The task is to find, among 10 films that contain cadmium, one with a surface energy of 0.62 J/m², give or take 0.04 J/m². Each candidate is calculated in turn with r2SCAN in the unnamed plane-wave code.

For each candidate, the mean nearest-neighbour distance comes from earlier calculations. They are listed below.

```
candidate           crystal structure    film  mean nearest-neighbour distance (Å)
BeCdHgSe3(11-20)                 P3m1   8.1 Å                               2.4071
ZnCdSeS(11-20)                    R3m   4.0 Å                               2.3774
GaCdSbSe(11-20)                   R3m  15.1 Å                               2.5462
MgZn2Cd2Te5(11-20)                R3m   8.9 Å                               2.6793
Mg3Zn2CdO6(10-10)                P31m   5.0 Å                               1.9148
Zn2CdTe3(100)                   I-4m2  11.0 Å                               2.6516
MgCd5SeS5(10-10)                 P31m  12.4 Å                               2.4857
Cd2SiO4(010)                     Pbam  14.6 Å                               1.9164
ZnCdO2(110)                    P4/mmm   6.8 Å                               2.1599
Cs4CdAsP(11-20)                   R3m   9.3 Å                               3.0658
```

Past calculations on films that contain cadmium point to a trend. A larger mean nearest-neighbour distance mostly comes with a lower surface energy. This guides the choice of candidates. The first calculation is for Cd2SiO4(010). It yields 1.48 J/m². That is too high, so the next candidate should have a larger mean nearest-neighbour distance. The choice is GaCdSbSe(11-20), whose mean nearest-neighbour distance is 2.5462 Å. It gives 0.43 J/m². By a linear estimate, the target sits at a mean nearest-neighbour distance of about 2.4322 Å. The best match left is BeCdHgSe3(11-20), whose mean nearest-neighbour distance is 2.4071 Å. The calculation gives 0.16 J/m². The result for BeCdHgSe3(11-20) moved away from the target, against the rule of thumb. So the mean nearest-neighbour distance is not all that counts. The search goes on. Since the value is too low, I choose a crystal with a smaller mean nearest-neighbour distance, namely ZnCdO2(110) at 2.1599 Å. Its result is 0.61 J/m². That result is close enough to the target of 0.62 J/m². The search ends with this crystal.